### Adjustment of the biaxial strain in the (0001) plane for a chosen basal-plane lattice thermal conductivity at 300 K of Al2O3 (R-3c)

Calculations with UPET at the PET-MAD-S 1.6 level were used to find the biaxial strain in the (0001) plane for which the basal-plane lattice thermal conductivity at 300 K of Al2O3 (R-3c) lies within 1 W/(m K) of 27 W/(m K). Only a fixed set of settings could be run, namely 0, +0.8, +1.6 and +2.4 %.

A first run at 0 % resulted in 30 W/(m K). At the extreme setting used first, the result came out too high. This left settings on one side only, and the following run, at +0.8 %, gave 27 W/(m K). This is within the tolerance, so the search ended there after two runs.